The question here is at which strain along [001] under uniaxial stress the minimum direct gap of ZnSiS3 (Cc) reaches 2.61 eV, within 0.01 eV. I answered it with PBEsol+D3(BJ) calculations in GPAW 26.7.0. The structures used here had previously been relaxed with PBEsol. I could run the calculations only at the following settings: -1.5, 0, +1.5 and +3 %.

My first calculation was made at 0 % and gave 2.47 eV. The result lay below the target, and with only one run the direction was unclear. A run at +3 % gave 2.62 eV. The result meets the target of 2.61 eV within the tolerance, which ended the search after two runs.